The aim is to find the biaxial strain in the (0001) plane that brings the density of Ge11Pb5 (P3m1) to 6.65 g/cm³ within 0.02 g/cm³. We calculate this with PBEsol in GPAW 26.7.0. We compute this quantity only at 0, +1, +2 and +3 %.

At 0 %, the calculation yields 6.81 g/cm³. So far the value is too high. The known trend that stretching a crystal usually lowers its density points toward +1 %, and the run there produces 6.71 g/cm³. A linear estimate from the last two runs puts the target near +1.6 %, so we run at +2 %, the closest available setting, and obtain 6.62 g/cm³. Neither +1 % nor +2 % yields a result within the tolerance, although the target of 6.65 g/cm³ lies between them. We report +2 % as the closest, with 6.62 g/cm³, and a straight line through both results meets the target at about +1.7 %.